We want the biaxial strain in the (001) plane at which ZnCd5BiAsP2 (Amm2) has a volume per atom of 25.4 Å³, within 0.1 Å³. To find it, runs are made with PBEsol in VASP 6.6.1. Only the settings -1.5, 0, +1.5 and +3 % are available for calculation.

A first calculation at +1.5 % yields 25.2 Å³. The value so far is too low. Since stretching a crystal usually gives it more volume, the next setting to try is +3 %, which gives 25.8 Å³. The target of 25.4 Å³ lies between the results for +1.5 % and +3 %, which are neighbouring settings, yet neither result falls within the tolerance. The closer of the two is +1.5 %, with 25.2 Å³. A straight line between the two results reaches the target at about +2.0 %.